Of 9 crystals of space group P-3m1, we looked for one with a maximum zone-centre phonon frequency without LO shift of 349.7 cm⁻¹ to within 20.0 cm⁻¹, calculating the maximum zone-centre phonon frequency without LO shift with PBEsol in SIESTA for one candidate at a time. Each candidate's bulk modulus, taken from earlier calculations, is given in the table.

```
candidate  bulk modulus (GPa)
ScGaCu2O4              155.65
TiMoN2                 340.80
HfMoN2                 314.65
BaPb2P2                 36.99
LiAg2                   74.98
BaCd2P2                 59.14
BaPb2As2                36.79
CdAuSn2                 68.55
Zr2NbO6                262.19
```

In earlier results for crystals of space group P-3m1, the maximum zone-centre phonon frequency without LO shift was mostly higher when the bulk modulus was higher. The candidates were chosen with this in mind.

For the first candidate, BaPb2As2, the maximum zone-centre phonon frequency without LO shift came out as 133.8 cm⁻¹.

To bring the value up, we picked ScGaCu2O4, with a higher bulk modulus of 155.65 GPa, and obtained 744.5 cm⁻¹.

From a straight line through the two latest results, the target lay near a bulk modulus of 78.81 GPa. We took LiAg2, at 74.98 GPa, and obtained 383.5 cm⁻¹.

The linear estimate pointed to a bulk modulus of about 67.43 GPa. Among the remaining candidates, CdAuSn2 was nearest with 68.55 GPa, and it gave 179.0 cm⁻¹.

The results from four runs and the search rule narrowed the bulk modulus of the wanted crystal to between 68.55 GPa and 74.98 GPa. No untried candidate fell inside those bounds, so the search ended without a find. The closest value obtained was 383.5 cm⁻¹, for LiAg2.